The share of Ag replaced by Na at which AlAg2BS4 (I-4) attains a prescribed median optical transition energy

For AlAg2BS4 (I-4), the share of Ag replaced by Na is sought at which the median optical transition energy equals 6.387 eV within a tolerance of 0.010 eV. The calculations use HSE06+BSE in VASP. The crystal structures had previously been relaxed with PBEsol. At settings other than 0, 25, 50 and 100 %, no runs could be done.

At 0 %, the first calculation yields 6.040 eV. The first run was made at one end of the available range of settings, and its value was too low. Only settings on one side therefore remain, and the next run, at 25 %, gives 6.199 eV. A straight line through the last two runs reaches the target at about 55 %. The nearest available setting is 50 %, which gives 6.362 eV. The change was in the right direction but insufficient, so the setting is moved further to 100 %. This gives 6.392 eV. The deviation from the target is now within the tolerance, and the search is concluded.

Each of the runs discussed above appears in the table below, in order of execution.

| share replaced (%) | median optical transition energy (eV) |
|---|---|
| 0 | 6.040 |
| 25 | 6.199 |
| 50 | 6.362 |
| 100 | 6.392 |